Question: at which biaxial strain in the (0001) plane does the mean nearest-neighbour distance of ZrSnO3 (R3m) reach 2.0644 Å, within 0.0006 Å? Calculations with PBE+D3(BJ)-ATM in the unnamed code are used to find out. Calculations are limited to -1, -0.5, 0, +0.5 and +1 %.

Starting at 0 %, the calculation gives 2.0704 Å. So far the value is too high. Known from physics: stretching a crystal usually moves its atoms apart. Next run uses -0.5 % and gives 2.0672 Å. On a linear estimate the target lies at about -0.94 %. The closest setting that can be run is -1 %: 2.0642 Å. Close enough to 2.0644 Å. Stopped after three runs.

All runs described above are listed below in the order they were made.

| strain (%) | mean nearest-neighbour distance (Å) |
|---|---|
| 0 | 2.0704 |
| -0.5 | 2.0672 |
| -1 | 2.0642 |